Target density of SiGe3 (P-6m2): search over strain along [0001] under uniaxial stress

For SiGe3 (P-6m2), the strain along [0001] under uniaxial stress is varied until the density is 4.89 g/cm³ within 0.01 g/cm³. All runs use LDA in CP2K 2026.2. Calculations can be run at -2, -1, 0, +1 and +2 % only.

First run at 0 %: 4.82 g/cm³.

So far the result is too low, and because stretching a crystal usually lowers its density, the search moves to -1 %: 4.86 g/cm³.

A straight line through the last two runs reaches the target at about -1.7 %. The nearest available setting, -2 %, gives 4.89 g/cm³.

That is close enough to the target, so the search stops here.

All runs described above are listed below in the order in which they were made.

| strain (%) | density (g/cm³) |
|---|---|
| 0 | 4.82 |
| -1 | 4.86 |
| -2 | 4.89 |